The question is at which biaxial strain in the (0001) plane the volume per atom of Ga3AlN4 (P3m1) reaches 11.566 Å³, to within 0.010 Å³. We answer it by calculation with PET-OMat-S in UPET 0.3.1. We should keep in mind that runs can only be made at the following settings: -0.5, 0, +0.5 and +1 %.

The first calculation is done at 0 %. It gives 11.470 Å³. The value so far is too low. Since stretching a crystal usually gives it more volume, the next setting should lie on the side this indicates, and so we take +1 %, which gives 11.652 Å³. A straight line through the last two runs reaches the target at about +0.53 %. The nearest available setting is +0.5 %, and it gives 11.560 Å³. This result is within the tolerance, so the search is finished.